### Determination of the biaxial strain in the (010) plane at which Pb2TeSe (Pm) attains a target volume per atom

To locate the biaxial strain in the (010) plane giving a volume per atom of 33.590 Å³ (within 0.100 Å³) for Pb2TeSe (Pm), a series of r2SCAN calculations was run in VASP 6.6.1. The grid of settings comprised -3, -1.5, 0, +1.5 and +3 % only.

At 0 %, the initial calculation yielded 32.317 Å³.

The value obtained so far was too low. Since stretching a crystal usually gives it more volume, the next run used +1.5 %, which gave 32.969 Å³.

A linear estimate from the last two runs placed the target near +2.9 %, so the next run was made at +3 %, the closest available setting. It gave 33.618 Å³.

The result met the target of 33.590 Å³ within the tolerance, so no further runs were made.

The table below lists the complete set of runs, ordered as they were carried out.

```json
[
  {"strain (%)": 0, "volume per atom (Å³)": 32.317},
  {"strain (%)": 1.5, "volume per atom (Å³)": 32.969},
  {"strain (%)": 3, "volume per atom (Å³)": 33.618}
]
```